Finding a crystal with a given defect formation energy among carbon vacancies in crystals that contain nitrogen

The search ran over 9 carbon vacancies in crystals that contain nitrogen, looking for a defect formation energy of 1.10 eV within 0.09 eV. Candidates were calculated one after another with PBEsol in VASP.

Here is the outward shift of the neighbours for each candidate, as known from earlier calculations.

| candidate | crystal structure | defect | mean outward shift of neighbours (Å) |
|---|---|---|---|
| Ta6C2N | P312 | C vacancy (site 2 of 2), cell of 26 atoms | 0.01 |
| Ta3Nb2CN4 | P3m1 | C vacancy, cell of 39 atoms | 0.03 |
| Ti2CN | R-3m | C vacancy, cell of 27 atoms | 0.10 |
| Hf2NbCN2 | P3m1 | C vacancy, cell of 23 atoms | 0.06 |
| In4CN3 | Pm-3m | C vacancy, cell of 31 atoms | 0.11 |
| ScZr2CN2 | P3m1 | C vacancy, cell of 23 atoms | 0.08 |
| ZrNbCN | P4/mmm | C vacancy, +3.6% biaxial strain in the (001) plane, cell of 31 atoms | 0.13 |
| ZrTi3C3N | R3m | C vacancy (site 1 of 3), cell of 31 atoms | 0.09 |
| HfTi2CN2 | P-3m1 | C vacancy, cell of 23 atoms | 0.10 |

Earlier work on carbon vacancies in crystals that contain nitrogen had shown that a larger outward shift of the neighbours mostly meant a lower defect formation energy, so we chose accordingly. The first candidate was the C vacancy in In4CN3, and its defect formation energy came out as -2.93 eV. The value was too low. Next came the C vacancy in Ta6C2N, a crystal with a smaller outward shift of the neighbours (0.01 Å), and it gave 2.48 eV. We drew a straight line through the last two points, which hit the target at an outward shift of the neighbours of about 0.04 Å. The closest remaining candidate was the C vacancy in Ta3Nb2CN4 (0.03 Å), and it came out at 2.14 eV. A straight line through the last two results put the target at an outward shift of the neighbours of about 0.09 Å. Of the crystals left, the C vacancy in ZrTi3C3N came nearest, with 0.09 Å, and it gave 1.15 eV. That matched 1.10 eV, which made this the crystal we had been after.